The question here is at which pressure the mean nearest-neighbour distance of Sn (I4_1/amd) reaches 2.973 Å, to within 0.004 Å. We answer it with PET-MAD-S 1.6 calculations in UPET. The available settings are 0, 1.5, 3 and 4.5 GPa. Any answer therefore has to be one of these values.

To start, we try 0 GPa, which gives 3.045 Å. The result so far is too high. Since pressure usually brings the atoms closer together, the next setting should lie on the side that corrects this, so we ran 3 GPa, which gave 2.993 Å.

Assuming the result changes linearly through the last two runs, the target lies at about 4.2 GPa. Using the nearest possible setting, 4.5 GPa, we obtain 2.971 Å. That is close enough to the target of 2.973 Å, and no further runs were needed. In total the search took three runs.

To see the runs side by side, the table below gives each of them in the order it was carried out.

```
pressure (GPa)  mean nearest-neighbour distance (Å)
0                                             3.045
3                                             2.993
4.5                                           2.971
```